## Tuning the uniaxial stress of Ti2FeMo (P2/m) by strain along [001] under uniaxial stress

This exercise finds the strain along [001] under uniaxial stress giving Ti2FeMo (P2/m) a uniaxial stress of 2.538 GPa, within 0.300 GPa. All runs are MACE-MPA-0 calculations in MACE. The choice of settings is limited to -2, -1, +1 and +2 %.

The search begins at +1 %, with a result of 1.312 GPa.

The value so far is too low. Since more stretching needs more tensile stress, the next run uses +2 %. It gives 2.437 GPa. The value is close enough to the target, so the search ends after two runs.